### Screening point defects in crystals that contain germanium by maximum gap near the Fermi level

We look for a crystal with a maximum gap near the Fermi level of 1.980 eV, give or take 0.090 eV, among 8 point defects in crystals that contain germanium. Each candidate is calculated in turn with PBE in Quantum ESPRESSO 7.5. The candidates and their distance to the site's neighbours, as known from earlier calculations, are these:

```json
[
  {"candidate": "SiGe3O8", "crystal structure": "Cmmm", "defect": "In-doped, cell of 48 atoms", "mean distance to neighbours (Å)": 2.0856},
  {"candidate": "Zr3GeO8", "crystal structure": "I-42m", "defect": "8.33% V", "mean distance to neighbours (Å)": 1.8636},
  {"candidate": "HfTiGe2O8", "crystal structure": "I-4m2", "defect": "Ga-doped, cell of 24 atoms", "mean distance to neighbours (Å)": 1.8573},
  {"candidate": "HfTi2GeO8", "crystal structure": "P2/m", "defect": "N-doped, cell of 24 atoms", "mean distance to neighbours (Å)": 2.0193},
  {"candidate": "NaLiSi2Ge2N6", "crystal structure": "Cm", "defect": "5.56% C", "mean distance to neighbours (Å)": 1.8754},
  {"candidate": "HfGeO4", "crystal structure": "I4_1/a", "defect": "25% Al", "mean distance to neighbours (Å)": 1.8154},
  {"candidate": "GeO2", "crystal structure": "rutile", "defect": "As-doped, cell of 24 atoms", "mean distance to neighbours (Å)": 2.4907},
  {"candidate": "Si2GeN4", "crystal structure": "Pm", "defect": "12.5% Sb", "mean distance to neighbours (Å)": 2.0699}
]
```

In point defects in crystals that contain germanium, as earlier results show, the maximum gap near the Fermi level mostly decreases as the distance to the site's neighbours becomes larger. This served as our guide in the search. Our first candidate, N-doped HfTi2GeO8, gives a maximum gap near the Fermi level of 0.628 eV. Since the value is too low, the next choice is HfGeO4 with 25% Al, with a smaller distance to the site's neighbours of 1.8154 Å. Its result is 4.126 eV. The next candidate is chosen with a straight line through the last two results, which meets the target at a distance to the site's neighbours of about 1.9405 Å. This is closest to NaLiSi2Ge2N6 with 5.56% C (1.8754 Å), which gives 2.011 eV. This crystal therefore meets the requirement, which completes the search after three runs.